At which biaxial strain in the (0001) plane does the minimum direct gap of GaInO3 (R-3) reach 1.875 eV, within 0.004 eV? Calculations with PBEsol in VASP answer this. Calculations are available only at the following settings: -0.5, 0, +0.5 and +1 %.

At +0.5 %, the first calculation gives 1.822 eV. This is too low, and a single run does not show which way to go. So a second run is made at -0.5 %. It gives 1.875 eV. That is close enough to 1.875 eV, and the search stops after two runs.